This entry records a search among 12 gallium-doped crystals that contain nitrogen for a substitution energy of 3.2 eV, within 0.1 eV. I run PET-OMat-S+D3(BJ) in UPET 0.3.1 for one candidate at a time.

I list the change in volume per atom of each candidate here, as known from earlier calculations.

| candidate | crystal structure | defect | change in volume (%) |
|---|---|---|---|
| InAlN2 | P3m1 | Ga-doped, cell of 36 atoms | 0.54 |
| Al2InN3 | P3m1 | Ga-doped, cell of 36 atoms | 0.53 |
| AlN | P6_3/mmc | Ga-doped, cell of 32 atoms | 1.01 |
| YSc2InN4 | Pmmm | Ga-doped, cell of 32 atoms | -1.51 |
| Ge3N4 | P6_3/m | Ga-doped, cell of 28 atoms | 0.87 |
| Si3N4 | P31c | Ga-doped, cell of 28 atoms | 2.49 |
| Si2N2O | Cmc2_1 | Ga-doped, cell of 30 atoms | 1.77 |
| Zn2GeSnN4 | Pc | Ga-doped, cell of 32 atoms | 0.35 |
| SiGeSnN4 | Cc | Ga-doped, cell of 28 atoms | -1.78 |
| ZnCN2 | I-42d | Ga-doped, cell of 48 atoms | -0.10 |
| YScInN3 | P3m1 | Ga-doped, cell of 24 atoms | -1.90 |
| Si3Ge3N8 | P-6 | Ga-doped, cell of 28 atoms | 0.82 |

For gallium-doped crystals that contain nitrogen, earlier results suggest that the substitution energy is mostly higher when the change in volume per atom is larger. I pick the next candidate with this in mind.

1. The first run, on Ga-doped Ge3N4, gives 0.6 eV.
2. That is too low, so I take a crystal with a larger change in volume per atom: Ga-doped Si3N4, with 2.49 %. It gives 3.2 eV.

So this is the one, found after two runs.